The task is to set the uniaxial strain along x so that the pressure of TiAl (P4/mmm) is -0.6 GPa, give or take 0.1 GPa. We use r2SCAN calculations in the unnamed code. The runs are limited to +0.5, +1, +1.5, +2, +2.5 and +3 %.

We start at +1 %. The result is -1.2 GPa. It is known that stretching a crystal lowers the pressure in it. The current value is too low, so the next setting was +0.5 %. This run gave -0.6 GPa. That is close enough to the target of -0.6 GPa. The search stops here.